At which biaxial strain in the (10-10) plane does the volume per atom of KSnAs (P6_3mc) come to 32.3 Å³, within 0.1 Å³? Calculations with SCAN in VASP 6.6.1 are used to answer this. Calculations are available only at the following settings: -2, -1, 0, +1 and +2 %.

A first calculation at 0 % gives 31.5 Å³. It is known that stretching a crystal usually gives it more volume. As the value was too low, the search moved to +2 %, and the result was 32.4 Å³. This meets the target within the tolerance. In total, two runs were needed.